Searching crystals that contain silicon for a given effective electron mass

Among 11 crystals that contain silicon, we seek an effective electron mass of 0.15 mₑ, within 0.02 mₑ. Each trial is one MS2 calculation in VASP. Below, band gap for each candidate, taken from earlier calculations.

| candidate | structure | band gap (eV) |
|---|---|---|
| Si3Sn3N8 | Pm | 1.60 |
| Si5GeSnC5 | R3 | 1.98 |
| Si3Ge5Sn2 | I-4m2 | 0.42 |
| Si2GeO6 | C2 | 4.99 |
| Zr2HfSiO8 | C2/m | 2.79 |
| SiSn5N8 | Pm | 0.70 |
| SiSn3O8 | P3m1 | 2.21 |
| Hf2SiPbO8 | P2 | 2.39 |
| SiO2 | C222_1 | 6.06 |
| ZrSi2GeO8 | C2/m | 3.42 |
| MgSiO3 | Imm2 | 5.14 |

Earlier results for crystals that contain silicon show that a larger band gap mostly goes with a larger effective electron mass. This guides the choice.

Candidate 1 is ZrSi2GeO8, which gives 0.86 mₑ.

Since the value is too high, SiSn5N8 follows, its band gap being smaller at 0.70 eV. It yields 0.16 mₑ.

This crystal meets the tolerance and ends the search.